# Minimum direct gap of SiGeO4 (Cc) as a function of biaxial strain in the (001) plane

The question is: what biaxial strain in the (001) plane brings the minimum direct gap of SiGeO4 (Cc) to 6.783 eV, to within 0.005 eV? The calculations use PBE0@PBE in GPAW 26.7.0. Before these calculations, the structures had been relaxed with PBE, which is a different method. Runs can be done at -1.6, -0.8, 0, +0.8 and +1.6 %, and at no other setting.

Run 1 is at 0 % and gives 6.822 eV. Too high. A single run does not say which way to change the setting, so the next run is at +1.6 %. It gives 6.771 eV.

We know the target lies between the results for 0 % and +1.6 %, so we run at +0.8 % in between. It gives 6.794 eV. Settings +0.8 % and +1.6 % bracket the target of 6.783 eV, yet both results lie outside the tolerance, and no setting exists between them. The best available result is therefore 6.794 eV, obtained with +0.8 %. Drawing a straight line between the two results gives about +1.18 % as the point where the target would be reached.